**Finding a crystal with a given electron–phonon coupling constant among crystals of two elements**

The goal is an electron–phonon coupling constant of 0.132, within 0.010. The candidates are 11 crystals of two elements. We compute them one by one using PBEsol in the unnamed code. First, the known values. Earlier calculations give each candidate's Fermi velocity, as listed here.

```
candidate   structure  mean Fermi velocity (×10⁵ m/s)
ZrAu2          I4/mmm                            2.48
CuAu3            Pmm2                           10.58
Cu3Pd          I4/mmm                            7.78
NbMo           P2_1/m                            6.55
AgPt3      Cu3Au type                            4.32
Nb3Ru           Fm-3m                            5.32
CuPt3            Cmmm                            5.04
AgAu           P4/mmm                           11.82
ZrOs        CsCl type                            9.41
TiN         rock salt                            7.36
BaCd        CsCl type                            6.33
```

Here is a rule of thumb for crystals of two elements. When the Fermi velocity is higher, the electron–phonon coupling constant is mostly smaller. Earlier results support this, and we use it to choose.

The first candidate is NbMo. Its electron–phonon coupling constant comes out at 0.315. That is too high. So we want a crystal whose Fermi velocity is higher. We take ZrOs, with a Fermi velocity of 9.41 ×10⁵ m/s. It gives 0.128. That result falls inside the tolerance. The search ends here with this crystal, after two runs.